I want to find the shear strain ε_xz at which the energy above the undeformed crystal of TiAl (P4/mmm) reaches 5.1 meV/atom, within 0.5 meV/atom, using PBEsol calculations in the unnamed code. My runs have to be done at one of +0.29, +0.57, +0.86, +1.14, +1.43, +1.71 and +2 %.

At +1.71 % the result is 6.9 meV/atom.

So far the result is too high. I know that the energy rises as the crystal is deformed further, so the next setting to try was +0.86 %. It gave 1.7 meV/atom.

I picked +1.43 %, between +0.86 % and +1.71 %, because the target lies between their results. It gives 4.8 meV/atom.

That matches 5.1 meV/atom within tolerance. Done.